Here we have 12 elemental crystals. We want one whose elastic constant C44 is 32.84 GPa, give or take 4.00 GPa. The runs use optB88-vdW in VASP, one candidate at a time. For each candidate, earlier calculations provide the mean nearest-neighbour distance. The following table collects them.

```
candidate,structure,mean nearest-neighbour distance (Å)
Ge,P6_3/mmc,2.5054
Ni,fcc,2.4815
Fe,bcc,2.4432
Te,P3_121,2.9188
Pt,fcc,2.8141
Ta,bcc,2.8692
Cu,fcc,2.5639
Au,fcc,2.9415
Mo,bcc,2.7399
Mn,bcc,2.4105
Au,bcc,2.8640
Ti,hcp,2.8572
```

Earlier results for elemental crystals show a pattern. Those with a larger mean nearest-neighbour distance mostly have a lower elastic constant C44. We use this to choose the next candidate.

1. We start with Mn. The result is 126.47 GPa.
2. This is too high. So we pick a crystal with a larger mean nearest-neighbour distance: Au (fcc), with 2.9415 Å. It gives 24.77 GPa.
3. Linear estimate puts the mean nearest-neighbour distance at about 2.8994 Å, so Te (2.9188 Å) is next. It gives 33.80 GPa.

So this is the crystal we were looking for.